# Search over biaxial strain in the (100) plane for a specified effective hole mass of Na3BN2 (P2_1/c)

We require the biaxial strain in the (100) plane that brings the effective hole mass of Na3BN2 (P2_1/c) to 2.99 mₑ (tolerance 0.04 mₑ). Runs were made with VASP 6.6.1 at the r2SCAN level. The settings that can be calculated are -1.6, -0.8, 0, +0.8 and +1.6 %. Values in between cannot be run.

The initial run was made at 0 % and gave 3.26 mₑ. The result exceeds the target, but one run cannot show the trend. A second run at +1.6 % gives 3.70 mₑ. Drawing a straight line through the two most recent results puts the target near -0.98 %. At -0.8 %, the closest available setting, the result is 3.11 mₑ. A straight line through the last two runs suggests -1.29 %. The nearest setting that can be used is -1.6 %, giving 2.98 mₑ. That lies within tolerance, and no further runs are needed.

The runs described above are listed below in the order in which they were carried out.

```
strain (%)	hole mass (mₑ)
0	3.26
1.6	3.70
-0.8	3.11
-1.6	2.98
```